Which of 11 crystals that contain cadmium has a band gap of 3.109 eV, within 0.100 eV? The band gap is calculated with r2SCAN in VASP, one candidate at a time. Below, each candidate is listed with its mean atomic mass, which is known beforehand.

```
candidate    structure  mean atomic mass (u)
KYCdN2           P-4m2                 53.69
ZnCd5Te3Se3         Cm                103.93
CdCu2Pb        Heusler                111.68
Cd2Hg5Se7          R3m                127.18
Cd2Ge2Te3Se       Pmmm                103.98
Cs4CdAsP           R3m                107.14
Cd2GeSnAsP3         Cm                 73.00
Cd2TeSe          P-3m1                107.85
CaCd2Sb2         P-3m1                101.68
CsCdP3O6            R3                 39.48
Zn2Cd2TeS3        P3m1                 72.42
```

For crystals that contain cadmium, earlier results show that mean atomic mass and band gap mostly move in opposite directions: a higher mean atomic mass usually means a smaller band gap. The choice follows from this. Our first choice is Cd2TeSe, and its band gap is 0.000 eV. This is too low, so the next candidate should have a lower mean atomic mass: CsCdP3O6, with 39.48 u. It gives 3.722 eV. From a straight line through the two latest results, we expect the target near a mean atomic mass of 50.74 u. The nearest remaining candidate is KYCdN2, with 53.69 u, which gives 0.391 eV. The search therefore ends without a match. Taken together, the results so far and the rule that guided the search place the mean atomic mass of the wanted crystal between 39.48 u and 53.69 u, yet none of the untried candidates falls in that range. The nearest value came from CsCdP3O6, at 3.722 eV. This conclusion rests on three runs.